**In search of the right biaxial strain in the (001) plane: the mean nearest-neighbour distance of CuAg2Sn (P2_1/m)**

For CuAg2Sn (P2_1/m), I searched for the biaxial strain in the (001) plane that sets its mean nearest-neighbour distance to 2.7649 Å, within 0.0020 Å, using PBEsol in the unnamed code. I could only run the calculations at 0, +1, +2 and +3 %, so the answer has to come from those settings.

My first run, at 0 %, gives 2.7396 Å. So far the value was too low. It is well established that stretching a crystal usually moves its atoms apart, so the next setting to try was +1 %, and it gave 2.7504 Å.

The linear estimate from the last two runs is about +2.3 %. The nearest setting I can use is +2 %, which gives 2.7640 Å. This falls within the tolerance, and I stopped there.